The question here is at which pressure the volume per atom of LiTaO3 (R-3c) reaches 9.954 Å³, within 0.040 Å³, and we answer it with r2SCAN calculations in the unnamed code. Runs are only possible at the following settings: 0, 4, 8, 12 and 16 GPa.

Starting from 0 GPa, the result is 10.604 Å³. Our current value is too high. Physics points the way here: pressure lowers the volume per atom. Following that, we moved to 4 GPa and obtained 10.365 Å³.

A linear estimate based on the last two runs suggests about 10.9 GPa, so the next run is at 12 GPa, which comes out at 9.964 Å³. That meets the target: at 12 GPa the value is 9.964 Å³, after three runs in total.